The density of MgGeO2 (P4mm) is to be brought to 4.10 g/cm³, within 0.06 g/cm³, by choice of the pressure. Runs at several settings are calculated with rev-vdW-DF2 in VASP 6.6.1. No settings other than 0, 1.5, 3 and 6 GPa are accessible for the runs.

The search is started at 0 GPa, where 3.44 g/cm³ results. It is known that pressure raises the density. With the current value too low, the search was therefore moved to 3 GPa, which gave 3.92 g/cm³.

The last step went the right way but not far enough, so 6 GPa is tried next. It gives 4.21 g/cm³. The target of 4.10 g/cm³ could not be met within the tolerance. It lies between the results for 3 GPa and 6 GPa, two neighbouring settings, of which 6 GPa comes closer with 4.21 g/cm³. Interpolating linearly between the two results, 4.10 g/cm³ is reached at about 4.9 GPa.

The table below lists every run described above, in the order in which it was performed.

\begin{tabular}{lr}
\hline
pressure (GPa) & density (g/cm³) \\
\hline
0 & 3.44 \\
3 & 3.92 \\
6 & 4.21 \\
\hline
\end{tabular}